We determine the share of In replaced by Al for which the band gap of GaIn4Sb3As2 (Cm) comes to 0.24 eV, within 0.03 eV, by a sequence of calculations with r2SCAN in GPAW. At settings other than 0, 37.5, 50, 87.5 and 100 %, no runs could be done.

Starting at 87.5 %, one obtains 0.77 eV. This value is too high. Since a single run does not indicate in which direction to proceed, a second run is made at 37.5 %. It gives 0.15 eV. A straight line fitted through the two latest points meets the target near 45 %. The closest setting available, 50 %, yields 0.23 eV. Since this value satisfies the tolerance, the search terminates after three runs.